For HgTe (zinc blende), the Poisson's ratio should reach 0.409, within 0.003. The pressure needed is found with PBEsol in VASP 6.6.1. The choice is limited to 0, 1, 2 and 4 GPa, since runs are possible only there.

The search starts at 0 GPa, which gives 0.347. Too low at the end of the range: the first run leaves only one side to search. Running 2 GPa next gives 0.381.

The last two runs, joined by a straight line, point to about 3.6 GPa. At 4 GPa, the nearest available setting, the value is 0.407. This meets the target of 0.409 within the tolerance after three runs.